**Finding a wanted transverse speed of sound among crystals of space group P2/m**

Using PET-OMAD-S in UPET, I calculate the transverse speed of sound of one candidate at a time until one of 10 crystals of space group P2/m reaches 2.08 km/s, within 0.10 km/s. The table shows the mean nearest-neighbour distance of the candidates, taken from earlier calculations.

```json
[
  {"candidate": "TaW3Si8", "mean nearest-neighbour distance (Å)": 2.6111},
  {"candidate": "TaW3", "mean nearest-neighbour distance (Å)": 2.7477},
  {"candidate": "VW3Si8", "mean nearest-neighbour distance (Å)": 2.5582},
  {"candidate": "YSc2N3", "mean nearest-neighbour distance (Å)": 2.2773},
  {"candidate": "Y2ScAlN4", "mean nearest-neighbour distance (Å)": 2.2428},
  {"candidate": "Hf5Nb3N8", "mean nearest-neighbour distance (Å)": 2.1948},
  {"candidate": "Nb3Ag", "mean nearest-neighbour distance (Å)": 2.7428},
  {"candidate": "BaSrBrN", "mean nearest-neighbour distance (Å)": 2.8411},
  {"candidate": "TaNbSb4", "mean nearest-neighbour distance (Å)": 2.8387},
  {"candidate": "NbW3Si8", "mean nearest-neighbour distance (Å)": 2.6126}
]
```

Earlier results on crystals of space group P2/m link a larger mean nearest-neighbour distance to a lower transverse speed of sound in most cases, and I rely on that when picking candidates.

I begin the search with Y2ScAlN4 and obtain a transverse speed of sound of 4.55 km/s.

That is too high, so I turn to a crystal with a larger mean nearest-neighbour distance: TaW3, whose mean nearest-neighbour distance is 2.7477 Å. It gives 2.28 km/s.

The linear estimate from the last two results is a mean nearest-neighbour distance of about 2.7922 Å. Among the remaining crystals, TaNbSb4 with 2.8387 Å is nearest, and its result is 2.68 km/s.

With TaNbSb4 the value moved the wrong way, which shows that the mean nearest-neighbour distance is not the only thing that matters. The search goes on. Since the value is too high, I choose a crystal with a larger mean nearest-neighbour distance, namely BaSrBrN at 2.8411 Å. Its result is 2.06 km/s.

This is the crystal I was looking for, so the search ends here.